Finding the pressure that gives GaN (zinc blende) a target volume per atom

The question here is at which pressure the volume per atom of GaN (zinc blende) reaches 11.484 Å³, within 0.010 Å³. We answer it with PBE calculations in VASP. Calculations are possible at 0, 1.5, 3 and 4.5 GPa, and at no other settings.

Running at 0 GPa first, we obtain 11.769 Å³. The result so far is too high. Since pressure lowers the volume per atom, the next run moves to 3 GPa, which gives 11.570 Å³. From the last two runs, a linear estimate lands at about 4.3 GPa. The closest setting we have is 4.5 GPa. There the value is 11.479 Å³. Since the value is within the tolerance, the workflow stops at this point.